# Finding the share of Ca replaced by Sr at which Ca4Al6O13 (I-43m) has the desired bulk modulus

This search concerns Ca4Al6O13 (I-43m): which share of Ca replaced by Sr brings its bulk modulus to 79.32 GPa, within 0.60 GPa? Each run is a calculation with rigid-ion Morse in LAMMPS 22 Jul 2025. The runs are restricted to the settings 25, 50, 75 and 100 %. Intermediate values cannot be computed.

The initial run at 100 % gives a value of 77.98 GPa. Since the first run was made at an extreme setting and returned a value that was too low, the search can continue in one direction only. The next run used 75 % and gave 79.45 GPa. Since this is within the tolerance, the search is closed, having taken two runs in total.